Calculations with PBE in Quantum ESPRESSO are used to find the strain along [0001] under uniaxial stress that gives TiSiC2 (P6_3mc) a transverse strain of −0.3 %, with a tolerance of 0.1 %. Runs are available at -3, -1.5, +1.5 and +3 % and at no intermediate or further settings.

The run at −3 % is the first and gives 0.7 %. It is known that a crystal that is stretched in one direction usually shrinks across it. With the current value too high, this points to −1.5 % as the next setting. The run gave 0.3 %. A linear estimate from the last two results gives about +0.8 %. The closest setting that can be used is +1.5 %, and it gives −0.3 %. The result is within the tolerance, which ends the search. In total, three runs were needed.